Selecting from crystals that contain arsenic by bulk modulus

This search covers 15 crystals that contain arsenic. It seeks a bulk modulus of 41.4 GPa (tolerance 2.0 GPa) and calculates it with MACE-MPA-0 in MACE 0.3.16 for one candidate at a time. Candidates and their mean nearest-neighbour distance, known from earlier calculations:

<table>
<tr><th>candidate</th><th>structure</th><th>mean nearest-neighbour distance (Å)</th></tr>
<tr><td>Ga2AsP</td><td>P-4m2</td><td>2.4168</td></tr>
<tr><td>Ga4As3P</td><td>P-43m</td><td>2.4301</td></tr>
<tr><td>CsKFe4As4</td><td>Cmmm</td><td>2.5715</td></tr>
<tr><td>CeAsO</td><td>P4/nmm</td><td>2.3641</td></tr>
<tr><td>BaSrAl2As2</td><td>Pm</td><td>2.8049</td></tr>
<tr><td>GaCuPtAs</td><td>P3m1</td><td>2.5618</td></tr>
<tr><td>GaIn2AsP2</td><td>Cm</td><td>2.5149</td></tr>
<tr><td>Al5As4P</td><td>R3m</td><td>2.4461</td></tr>
<tr><td>Al3AsP2</td><td>I-4m2</td><td>2.3967</td></tr>
<tr><td>Al5SbAs4</td><td>R3m</td><td>2.4886</td></tr>
<tr><td>Mg4As2Se</td><td>P4/mmm</td><td>2.6871</td></tr>
<tr><td>Al4In2As5P</td><td>Cm</td><td>2.4811</td></tr>
<tr><td>Nb2AsP</td><td>Pmn2_1</td><td>2.5468</td></tr>
<tr><td>KFeNiAs2</td><td>I-4m2</td><td>2.5469</td></tr>
<tr><td>Ga2InAs2P</td><td>I-4m2</td><td>2.4849</td></tr>
</table>

Guide for crystals that contain arsenic, from earlier results: a larger mean nearest-neighbour distance mostly comes with a lower bulk modulus.

Nb2AsP is run first and yields 194.3 GPa.

That is too high, so a crystal with a larger mean nearest-neighbour distance is next: BaSrAl2As2, at 2.8049 Å. It gives 43.2 GPa.

This crystal is the one looked for, found after two runs.